At which shear strain between [001] and [010] does the band gap of Al4Ga4P7N (Cm) reach 0.196 eV, within 0.006 eV? I answer this with LDA calculations in CP2K. My calculations cover 0, +1.2, +2.4 and +3.6 % and nothing else.

I start at 0 %, which gives 0.236 eV. At the extreme setting used first, the computed value is too high. The remaining settings lie on a single side, and +1.2 % is taken next. It gives 0.213 eV. From a straight line through the last two points, the target should lie at about +2.1 %. The closest setting I can use is +2.4 %, and it gives 0.182 eV. None of the available settings gives a result within the tolerance. The target of 0.196 eV sits between the values for +1.2 % and +2.4 %, which are neighbours. Of the two, +2.4 % is closer, at 0.182 eV. Drawing a straight line between them, I estimate the target at about +1.9 %.